Which of 13 crystals of space group C2/m has a density of 5.246 g/cm³, within 0.300 g/cm³? The density is calculated with PBE in VASP for one candidate at a time.

The candidates and their known mean atomic mass are listed in the table below.

```
candidate   mean atomic mass (u)
Sc2BN3                     23.79
Mg2MnB6                    18.71
ZrHf3C2N2                  84.84
Sc3InN4                    38.21
Pb4TeS3                   131.57
MgTiCu2O4                  32.91
Ni5Te8                    101.10
Y6AlN7                     47.03
Sc2InN3                    41.13
Al2Ga2SnO8                 33.85
PdBi2                     174.79
LaLuTl2S4                 106.36
LuMnAg2O4                  63.71
```

Earlier results for crystals of space group C2/m show that those with a higher mean atomic mass mostly have a higher density. This guides the choice of candidates.

The search starts with Y6AlN7, whose density comes out as 5.576 g/cm³.

Because the result is too high, Sc2InN3 is calculated next. Its mean atomic mass of 41.13 u is lower, and it yields 5.672 g/cm³.

The calculation for Sc2InN3 did not bring the result closer to the target, which shows that factors other than the mean atomic mass play a part. The search goes on. To bring the value down, the next candidate is MgTiCu2O4, with a lower mean atomic mass of 32.91 u. Its result is 4.673 g/cm³.

To raise the value, the next candidate is Sc3InN4, with a higher mean atomic mass of 38.21 u. Its result is 5.326 g/cm³.

This crystal fulfils the condition, which concludes the search.